Among 13 crystals of two elements, we searched for one with an elastic constant C44 of 107.9 GPa, within 7.0 GPa, calculating one candidate at a time with SIESTA 5.4.2 at the LDA level. The volume per atom of each candidate is known from earlier calculations and is listed in the following table.

| candidate | volume per atom (Å³) |
|---|---|
| AlMo3 (Pm-3n) | 14.74 |
| AuSn (NiAs type) | 22.22 |
| AlAg (R-3m) | 15.82 |
| InTe (I4/mcm) | 29.75 |
| NbC (rock salt) | 10.89 |
| HfS (WC type) | 16.28 |
| Ag3Pd (P-6m2) | 15.57 |
| BAs (P-6m2) | 17.69 |
| InAs (rock salt) | 22.43 |
| GeSn (rock salt) | 23.19 |
| HgTe (zinc blende) | 33.69 |
| PtW3 (Cu3Au type) | 15.14 |
| In3Cu2 (P-3m1) | 18.41 |

For crystals of two elements, earlier results indicate that the elastic constant C44 is mostly lower where the volume per atom is larger. We use this to guide the choice.

The first candidate is InTe, with a calculated elastic constant C44 of 18.3 GPa. Since the result falls short of the target, we moved to a smaller volume per atom and calculated AuSn (22.22 Å³), obtaining 33.2 GPa. The value lies below the target, and the next candidate, AlAg, has a smaller volume per atom of 15.82 Å³. It yields 35.1 GPa. Being too low, this led us to a candidate with a smaller volume per atom, namely AlMo3 (14.74 Å³), for which the calculation gives 110.5 GPa. As this value agrees with 107.9 GPa within the tolerance, this is the crystal sought, and the search ends here.